## Which pressure brings La (P6_3/mmc) to the wanted density?

At which pressure does the density of La (P6_3/mmc) come to 7.171 g/cm³, within 0.020 g/cm³? We run PBEsol calculations in the unnamed code to find out. At present the workflow accepts just the settings 0, 0.5, 1, 1.5 and 2 GPa.

Our first run uses 2 GPa and returns 7.243 g/cm³. The last run leaves the value too high. It is known that pressure raises the density. Accordingly, the next run takes 1 GPa, giving 7.014 g/cm³. Drawing a straight line through the last two results, we expect the target at about 1.69 GPa. The closest setting we can use is 1.5 GPa, which gives 7.130 g/cm³. No setting meets the tolerance. The neighbouring settings 1.5 GPa and 2 GPa bracket 7.171 g/cm³, and 1.5 GPa comes closest with 7.130 g/cm³. Interpolating linearly between them puts the target at about 1.68 GPa.

The next table summarizes all runs described above, in the order in which we carried them out.

| pressure (GPa) | density (g/cm³) |
|---|---|
| 2 | 7.243 |
| 1 | 7.014 |
| 1.5 | 7.130 |